Films that contain tin: screening by ionisation energy

This section searches 14 films that contain tin for one whose ionisation energy is 8.4 eV, within 0.2 eV. Each candidate is calculated separately with PBE0@PBE in GPAW. The structures used here had been relaxed previously with a separate method, PBE.

The candidates and their band gaps, taken from earlier calculations, are as follows.

```
candidate         crystal structure    film  band gap (eV)
SiSnC2(11-20)                  P3m1   8.4 Å           1.68
SnPbSeS(11-20)                  R3m   4.3 Å           2.63
GeSnN2(010)                    Ima2   7.8 Å           2.55
SnS2(001)                     Fd-3m  10.6 Å           2.48
Ge2SnN4(010)                 P2_1/m   8.1 Å           1.82
ZnSnO3(0001)                    R-3   9.5 Å           4.41
Tl2CdSnTe4(100)               I-42m   8.7 Å           2.21
K2Sn2SbAs(11-20)               P3m1   4.3 Å           1.86
Ge2SnTe2S(010)                   Cm   6.3 Å           1.59
Rb2SnF6(10-10)                P-3m1  21.4 Å           8.20
SnF2(001)                  P4_12_12   6.4 Å           4.62
ZrSnO4(001)                I4_1/amd   3.4 Å           2.33
GeSnO4(100)                    Cmmm   9.8 Å           2.67
HfSnS4(110)                  I4_1/a   6.6 Å           1.48
```

In selecting candidates, use was made of the observation that films that contain tin with a larger band gap mostly have a higher ionisation energy, according to earlier results.

The search begins with Ge2SnTe2S(010), which gives 5.3 eV.

To raise the result, a candidate with a larger band gap is selected: SnF2(001) (4.62 eV), giving 6.7 eV.

The result lies below the target, so Rb2SnF6(10-10), whose band gap is larger at 8.20 eV, is calculated next. It yields 9.7 eV.

Within the set of candidates, the search produced no match. According to the results and the rule governing the search, a band gap between 4.62 eV and 8.20 eV would be required. No untried candidate has a value in this interval. The result closest to it was 9.7 eV, for Rb2SnF6(10-10).